### Matching a target effective hole mass within a set of crystals of three elements

Among 9 crystals of three elements, the goal is an effective hole mass of 1.586 mₑ, within 0.070 mₑ. Candidates are calculated individually with PBE using CP2K 2026.2. The band gap values below come from earlier calculations, one for each candidate.

```
candidate     structure  band gap (eV)
InOF               Fddd          1.260
ZnSnO2               Cm          1.048
TiNiGe     half-Heusler          0.646
MgZn5S6            Pmm2          2.057
CsRbAu2          P4/mmm          0.729
LuTaO4           I4_1md          3.330
LuYO3              R-3c          3.108
Li9Bi2Sb           Immm          0.333
ZrHf3O8           I-42d          4.223
```

Earlier results for crystals of three elements suggest that a larger band gap usually goes with a larger effective hole mass, and we use that to guide the choice.

The first candidate is CsRbAu2, with an effective hole mass of 0.209 mₑ.

That is too low, so the next candidate should have a larger band gap: LuTaO4, with 3.330 eV. It gives 2.331 mₑ.

The linear estimate from the last two results is a band gap of roughly 2.417 eV. MgZn5S6, with 2.057 eV, is the closest of those left, and its result is 0.398 mₑ.

Fitting a straight line to the last two results suggests a band gap of about 2.839 eV. Among the remaining candidates, LuYO3 (3.108 eV) is nearest, and it gives 0.841 mₑ.

After four runs, the search ends without a match. Going by the results so far and the rule that guided the search, the crystal we want should have a band gap between 3.108 eV and 3.330 eV, but none of the candidates left untried falls in that range. The closest result was that of LuTaO4, at 2.331 mₑ.